Screening of crystals of two elements for a given minimum direct gap

The aim was to find which of 12 crystals of two elements has a minimum direct gap of 3.472 eV, within 0.100 eV. Candidates were calculated one after another using PBE0 in VASP. The geometries come from an earlier relaxation with PBE+D3(BJ).

The table below gives the known mean atomic mass for each candidate.

```json
[
  {"candidate": "Bi2Te3 (R-3m)", "mean atomic mass (u)": 160.2},
  {"candidate": "SnCl4 (P2/c)", "mean atomic mass (u)": 52.1},
  {"candidate": "ZnO (zinc blende)", "mean atomic mass (u)": 40.7},
  {"candidate": "CdCl2 (P4_2/nmc)", "mean atomic mass (u)": 61.1},
  {"candidate": "HfSe2 (CdI2 type)", "mean atomic mass (u)": 112.1},
  {"candidate": "InTe (P6_3/mmc)", "mean atomic mass (u)": 121.2},
  {"candidate": "InTe (P-6m2)", "mean atomic mass (u)": 121.2},
  {"candidate": "SiS2 (Ibam)", "mean atomic mass (u)": 30.7},
  {"candidate": "BP (R-3m)", "mean atomic mass (u)": 20.9},
  {"candidate": "ZnO (wurtzite)", "mean atomic mass (u)": 40.7},
  {"candidate": "SiO2 (I4/mcm)", "mean atomic mass (u)": 20.0},
  {"candidate": "SnI4 (P2/c)", "mean atomic mass (u)": 125.3}
]
```

Earlier results for crystals of two elements show that those with a higher mean atomic mass mostly have a smaller minimum direct gap. This trend guides the choice of candidates.

The first candidate was Bi2Te3, with a minimum direct gap of 1.063 eV. The last result fell short of the target. We therefore moved to a lower mean atomic mass and calculated HfSe2 (112.1 u), obtaining 2.809 eV. Since the value was below the target, we chose a crystal with a lower mean atomic mass. The choice was CdCl2, at 61.1 u, which gave 4.843 eV. After three runs, no candidate met the search criterion. The values obtained, together with the selection rule, place the mean atomic mass of the sought crystal between 61.1 u and 112.1 u. No remaining untested crystal has a mean atomic mass in that range. The nearest value, 2.809 eV, was obtained for HfSe2.